Problem: at which pressure does the volume per atom of NaNb2FeO6 (P4/mmm) reach 12.22 Å³, within 0.03 Å³? We answer this with PBE calculations in VASP 6.6.1. Calculations are available only at the following settings: 0, 2.5, 5 and 10 GPa.

The first run, at 0 GPa, gives 12.52 Å³. The value so far is too high. Because pressure lowers the volume per atom, the next setting should lie on the side this indicates, so we try 2.5 GPa. It gives 12.36 Å³. A straight line through the last two runs reaches the target at about 4.7 GPa. The nearest available setting is 5 GPa, which gives 12.21 Å³. We have reached the target of 12.22 Å³ within the tolerance, so we stop.